## Matching a wanted elastic constant C13 within a set of crystals of space group R3m that contain tellurium

The task is to find a crystal with an elastic constant C13 of 16 GPa, within 1 GPa. There are 11 crystals of space group R3m that contain tellurium to choose from. We calculate them one by one with rVV10 in the unnamed code. The formation energy of every candidate is known from earlier calculations. Here they are.

| candidate | formation energy (eV/atom) |
|---|---|
| Ga2TeSe | -0.4215 |
| BiSbTeSe2 | -0.2381 |
| ScSbTe2Se | -0.6762 |
| ReTeS | -0.0146 |
| GeSb2Te2Se2 | -0.1817 |
| SnSb2Te2Se2 | -0.2496 |
| Al2TeSe | -0.5209 |
| In2TeSe | -0.3728 |
| Sc2TeSe2 | -1.4670 |
| WTe2 | 0.0315 |
| Sb2TeSe2 | -0.2199 |

Among crystals of space group R3m that contain tellurium, a higher formation energy mostly goes with a higher elastic constant C13. Earlier results show this. It guides our choice.

1. We start with SnSb2Te2Se2. The result is 25 GPa.
2. The value is above the target. Next comes ScSbTe2Se, whose formation energy is lower at -0.6762 eV/atom. The result is 20 GPa.
3. This lies above the target. So we move to a lower formation energy. Sc2TeSe2 has -1.4670 eV/atom and gives 15 GPa.

It is within the tolerance, so the search ends with this crystal.